**Tuning the volume per atom of SrTiO3 (cubic perovskite) by biaxial strain in the (001) plane**

For SrTiO3 (cubic perovskite), the question is which biaxial strain in the (001) plane gives a volume per atom of 12.071 Å³, with a tolerance of 0.020 Å³. The runs use rigid-ion Morse in LAMMPS. Calculations are available only at -2, -1, 0, +1 and +2 %.

The first run, at +2 %, gives 12.329 Å³. The value found up to this point is too high. Stretching a crystal usually gives it more volume, so the search moves to +1 %, where the result is 12.197 Å³.

On a straight line through the last two runs, the target falls at roughly 0.0 %. The next run is therefore at 0 %, which gives 12.072 Å³. This meets the target of 12.071 Å³ within the tolerance, which ends the search.